Goal: the share of In replaced by Al where InN (wurtzite)'s lattice parameter c comes to 5.08 Å, within 0.04 Å. Calculations are done with PET-OMat-S in UPET 0.3.1. The choice of setting is limited to 0, 37.5, 62.5, 87.5 and 100 %.

At 37.5 %, the first run gives 5.50 Å.

Too high, and one run gives no direction. A second run follows at 62.5 %. It gives 5.31 Å.

From the last two runs, a straight line puts the target at about 93 %. The nearest setting is 87.5 %. There we get 5.11 Å.

This is within the tolerance. The search ends.